**The mean nearest-neighbour distance of crystals of space group P222: a screening study**

This search looks among 10 crystals of space group P222 for a mean nearest-neighbour distance of 2.354 Å within 0.010 Å. Candidates are taken one by one, and each is calculated with PBEsol in VASP 6.6.1. The table gives the known mean atomic mass of every candidate.

| candidate | mean atomic mass (u) |
|---|---|
| Mg5Cd3S8 | 44.7 |
| GaInCdS4 | 60.7 |
| AlGa2InSb4 | 96.0 |
| GaInCdSe4 | 87.5 |
| Mg5Cd3Te8 | 92.5 |
| RbYCdN2 | 63.0 |
| CsYCdN2 | 72.4 |
| AlInAu2Sb4 | 127.8 |
| Mg5Cd3Se8 | 68.2 |
| GaInCdTe4 | 115.3 |

The choice is guided by earlier results for crystals of space group P222, in which a higher mean atomic mass mostly goes with a larger mean nearest-neighbour distance. Starting with AlGa2InSb4, we obtain 2.842 Å. The value is too high. GaInCdS4, whose mean atomic mass is lower at 60.7 u, comes next and gives 2.351 Å. With this result inside the tolerance, the search stops here, after two runs.